## The strain along [001] under uniaxial stress that gives SrSe (rock salt) a chosen volume per atom

At which strain along [001] under uniaxial stress does the volume per atom of SrSe (rock salt) reach 30.0 Å³? A deviation of 0.1 Å³ is allowed. The runs use PBEsol in Quantum ESPRESSO. The settings at which a calculation may be performed are restricted to -2.4, -1.2, 0, +1.2 and +2.4 %.

Start at 0 %. The result is 29.7 Å³. So far the result was too low. It is known that stretching a crystal usually gives it more volume. That pointed to +1.2 % as the next setting. The run gave 30.0 Å³. This result is within the tolerance. In total the search used two runs.